How the minimum direct gap of ZrHf2TiO8 (Cm) depends on biaxial strain in the (010) plane

We want the biaxial strain in the (010) plane at which ZrHf2TiO8 (Cm) has a minimum direct gap of 3.15 eV, give or take 0.01 eV. I used PBE in CP2K to find it. The geometries come from an earlier relaxation with r2SCAN. That is not the method behind the values here. The settings available to me are -3, -2, -1 and 0 %, and nothing in between.

Starting at -3 %, I got 3.22 eV. Since the first run already used a setting at the end of the range, there was nowhere to go but back. Its value had been too high. I moved to -1 %. That run gives 3.15 eV. This one is within the tolerance. The search is finished.